# Finding the strain along [100] under uniaxial stress that gives Si2GeSnO8 (Immm) a chosen density

The strain along [100] under uniaxial stress is adjusted until the density of Si2GeSnO8 (Immm) lies within 0.004 g/cm³ of 5.436 g/cm³. Each run uses rigid-ion Morse as implemented in LAMMPS. Runs could be carried out at -2, -1, 0, +1 and +2 % and at no other setting.

The first run, at -2 %, gives 5.522 g/cm³.

The value obtained so far was too high. It is known that stretching a crystal usually lowers its density. The next run therefore used 0 %, on the side this points to. It gave 5.481 g/cm³.

A linear estimate from the last two results points to about +2.2 %. The run at +2 %, the closest available setting, gives 5.439 g/cm³.

This value is within the tolerance. The search ends after three runs.